# Which of the crystals that contain indium has the wanted band gap

Sought is a crystal among 14 crystals that contain indium whose band gap lies within 0.100 eV of 2.229 eV. Calculations use PW91 in SIESTA 5.4.2, one candidate after another. All structures come from an earlier relaxation with PBEsol, a different method.

Known in advance is the mean atomic mass of every candidate:

| candidate | structure | mean atomic mass (u) |
|---|---|---|
| Cs2LiInCl4 | P4mm | 66 |
| Al2GaInN4 | I-4 | 37 |
| InAg2 | P6_3/mmc | 110 |
| Al4InSb2As3 | R3m | 69 |
| GaInSb2N4 | I-4 | 61 |
| In2TeC | R3m | 92 |
| Al3InN4 | C2/m | 31 |
| Ti12GaIn2Sn | P-6m2 | 62 |
| In2SbP | P3m1 | 96 |
| GaInB2N4 | I-4 | 33 |
| AlInSe3 | R3c | 76 |
| Al3GaIn2P6 | Cm | 47 |
| Al2GaInSe6 | Pm | 71 |
| GaInN2 | Cm | 53 |

Among crystals that contain indium, a higher mean atomic mass has mostly gone with a smaller band gap in earlier results, so the search uses this as a guide.

First comes Al3GaIn2P6. Its band gap is 1.410 eV.

Too low. Next is Al3InN4, chosen for its lower mean atomic mass of 31 u, and it gives 3.071 eV.

From the last two results, a linear estimate points to a mean atomic mass of about 39 u. Of the remaining crystals, Al2GaInN4, at 37 u, is nearest. It gives 2.258 eV.

Match found. The search is complete after three runs.